Calculations with r2SCAN in the unnamed code are used to find the biaxial strain in the plane normal to [001] for which SnTe (rock salt) attains a pressure of 2.0 GPa, to within 0.1 GPa. The settings considered here are restricted to -3, -2.5, -2, -1.5, -1 and -0.5 %.

The first run, at -0.5 %, yields 0.4 GPa. It is known that stretching a crystal lowers the pressure in it. With the current value too low, the calculation was therefore repeated at -2 %, which yielded 2.0 GPa. With this value, the target of 2.0 GPa is met within the tolerance, so the search was ended after two runs.